**Search over thickness of a film with (110) faces for a chosen ionisation energy of GaP (zinc blende)**

This search sought the thickness of a film with (110) faces giving GaP (zinc blende) an ionisation energy of 5.377 eV, within 0.004 eV. All runs used PBE with Quantum ESPRESSO. Runs were possible only at 5.8, 7.8, 9.7 and 11.7 Å.

The first run, at 11.7 Å, gave 5.327 eV.

Run 1, at the end of the range, fell short of the target. The search therefore continued on the one remaining side with 9.7 Å, which gave 5.334 eV.

The value approached the target without reaching it, so 5.8 Å was tried next. It returned 5.413 eV.

The runs at 5.8 Å and 9.7 Å fell on either side of the target. A run at 7.8 Å, between the two, gave 5.380 eV.

This was within the tolerance, and the search for 5.377 eV ended after four runs.